# Ti2AlCuO6 (R3): the biaxial strain in the (0001) plane needed for a target maximum zone-centre phonon frequency without LO shift

Target: a maximum zone-centre phonon frequency without LO shift of 690.9 cm⁻¹, within 2.0 cm⁻¹, for Ti2AlCuO6 (R3). Setting varied: biaxial strain in the (0001) plane. Method: PBEsol in the unnamed code. No setting other than -1.2, 0, +1.2 and +2.4 % can be run.

Starting at 0 %, the value is 707.6 cm⁻¹. Above the target, and with one run the way to go is unclear. The run at -1.2 % gives 723.6 cm⁻¹. Drawing a straight line through the last two points puts the target near +1.3 %. At +1.2 %, the nearest available setting, the value is 691.5 cm⁻¹. This is within the tolerance, so the search ends.